**Locating a crystal with a specified minimum direct gap among crystals that contain oxygen**

This search aimed to find, among 10 crystals that contain oxygen, one whose minimum direct gap came within 0.20 eV of 0.84 eV. Each candidate was calculated in turn with PBEsol using GPAW. The table below lists the formation energy of the candidates, as obtained in earlier calculations.

```
candidate,formation energy (eV/atom)
Zr7Pb2O16 (R-3),-3.1455
CdSiO3 (Cm),-1.8854
TiAl2PbO6 (P4/mmm),-2.2342
Mg3Zn2SnO6 (Cm),-1.9591
HfSiGeO6 (P2),-2.4941
CaZrSeO2 (P4/mmm),-2.5387
Ta3SbO10 (P4mm),-2.2976
LuScTa2O8 (P2),-3.2482
AlPO4 (I-4),-2.6225
WMoO6 (Fm-3m),-2.0186
```

For crystals that contain oxygen, a higher formation energy had mostly coincided with a smaller minimum direct gap in earlier results, so candidates were selected with this in mind.

1. First, LuScTa2O8 was calculated, with a result of 4.05 eV.
2. The result was too high. A candidate with a higher formation energy was therefore chosen, HfSiGeO6 at -2.4941 eV/atom, and it gave 4.59 eV.
3. Against the rule of thumb, the result for HfSiGeO6 lay further from the target than before. The formation energy therefore did not account for everything, and the search proceeded. Since the result was too high, the next candidate was chosen with a higher formation energy. This was CdSiO3 (-1.8854 eV/atom), which gave 0.82 eV.

The search therefore ended with this crystal, which came within the tolerance of the target.